We have 11 crystals that contain cadmium and want one with a formation energy of -0.422 eV/atom, give or take 0.050 eV/atom. The formation energy is calculated with r2SCAN, using GPAW, for one crystal at a time.

For every candidate we already know the mean atomic mass, as the following table shows.

```
candidate      structure  mean atomic mass (u)
CdHgSeS             Ima2                   106
InCd2AgSe4         I-42m                    95
Mg3ZnBe2Cd2S8         P2                    40
ZnCd3Te3S           Amm2                   102
In2CdGeP4          I-42m                    67
Mg2ZnCd5O8            Pm                    50
Cd3Te2Se            C2/m                   112
Cs3CdPb2F9         P-3m1                    73
Cd3Se2S             Immm                    88
Cd3SnTe2Se2         Pmmm                   109
CdSnO2            Pmn2_1                    66
```

For crystals that contain cadmium, earlier results give a useful rule: the mean atomic mass and the formation energy mostly rise together, so a higher mean atomic mass points to a higher formation energy. We let this guide the search.

For CdHgSeS, our first candidate, the calculation gives -0.521 eV/atom. That is too low, so we turn to a crystal with a higher mean atomic mass: Cd3SnTe2Se2, with 109 u. It gives -0.454 eV/atom. This result agrees with -0.422 eV/atom within the tolerance, and the search ends with this crystal after two runs.